Which of the crystals that contain vanadium meets the density requirement

Among 13 crystals that contain vanadium, we look for one whose density equals 9.50 g/cm³ within 0.40 g/cm³. VASP 6.6.1 calculates the density at the PBEsol level for one candidate at a time.

We have the mean atomic mass for all candidates in advance, as listed here.

| candidate | mean atomic mass (u) |
|---|---|
| V2GePb (Pmmm) | 95 |
| Cs4VGaAs4 (I222) | 95 |
| NbV3O8 (Cmmm) | 31 |
| VPt (P4/mmm) | 123 |
| VNiPt (Imm2) | 102 |
| NbVAg6O8 (C2) | 57 |
| V2Pd (P4/nmm) | 69 |
| TaV2N3 (P-3m1) | 54 |
| TiVSi4 (P2_1/m) | 35 |
| VMo3N4 (P-3m1) | 49 |
| Ti3VO8 (Immm) | 27 |
| NbVWO8 (Cm) | 41 |
| YVAl6 (Cmcm) | 38 |

Among crystals that contain vanadium, those with a higher mean atomic mass mostly have a higher density, according to earlier results. We use this to choose the next candidate.

The first calculation, for Ti3VO8, returns a density of 4.38 g/cm³.

Below target. Next comes V2Pd, with a higher mean atomic mass (69 u), and the result is 8.53 g/cm³.

That is too low, so the next candidate has a higher mean atomic mass: V2GePb, at 95 u. It gives 9.57 g/cm³.

This crystal meets the target of 9.50 g/cm³, so the search ends after three runs.